Sought here is the biaxial strain in the (0001) plane that gives ZnCdHgS3 (P3m1) a mean nearest-neighbour distance of 2.4544 Å within 0.0020 Å. The values come from PBE in GPAW. Runs are possible only at -2, -1, 0, +1 and +2 %.

With 0 % as the starting point, the value is 2.4631 Å. It is known that stretching a crystal usually moves its atoms apart. With the current value too high, that points to -2 %, and the run there gives 2.4472 Å. From the last two results, a straight line suggests roughly -1.1 %. The nearest choice is -1 %, which gives 2.4554 Å. The target of 2.4544 Å is met within the tolerance, and the search is complete after three runs.